## Screening crystals of space group P4/mmm for a target c-axis phonon-limited resistivity at 300 K

The search looked for a c-axis phonon-limited resistivity at 300 K of 10.18 μΩ cm, within 1.00 μΩ cm, among 12 crystals of space group P4/mmm. Each candidate was calculated in turn in the unnamed code at the PBEsol level. Values of Drude plasma energy from earlier calculations were available for all candidates and are given below.

```
candidate  Drude plasma energy (eV)
TiIr2W                         6.55
CoW                            6.47
Cu5Ag                          8.48
TaW2Mo3                        7.29
CoNiSi2                        5.41
HfNbSi2                        4.41
IrW                            7.38
Al3Ni2Ru                       5.24
Y2Sc2O                         3.52
ScHfN2                         6.91
RhW                            7.23
AgRh3                          6.44
```

The choice of candidates followed earlier results for crystals of space group P4/mmm, in which a higher Drude plasma energy mostly came with a lower c-axis phonon-limited resistivity at 300 K.

The search began with TiIr2W, which gave 22.65 μΩ cm. Since the value exceeded the target, the next candidate was Cu5Ag, with a higher Drude plasma energy of 8.48 eV. Its result was 2.20 μΩ cm. Taking a linear estimate through the two latest results, the target corresponded to a Drude plasma energy of about 7.73 eV. IrW came nearest with 7.38 eV and gave 7.80 μΩ cm. A straight line through the last two results put the target at a Drude plasma energy of about 6.91 eV. Of the remaining candidates, ScHfN2 came nearest, at 6.91 eV, and it gave 9.14 μΩ cm. After four runs, the search ended without a match. The results so far and the rule that guided the search placed the Drude plasma energy of the wanted crystal between 6.55 eV and 6.91 eV, but none of the untried candidates fell in that range. The closest result was that of ScHfN2, at 9.14 μΩ cm.